Using PBEsol in SIESTA, we determine at which biaxial strain in the (0001) plane the volume per atom of CoO (R-3m) comes to 8.66 Å³, within 0.01 Å³. The data set covers the settings -1, -0.5, 0, +0.5 and +1 % and no others.

A first calculation at -0.5 % yields 8.71 Å³. Because stretching a crystal usually gives it more volume, a result that is too high tells us which side to search on. The next run uses -1 % and gives 8.66 Å³. This meets the target within the tolerance, and the search stops after two runs.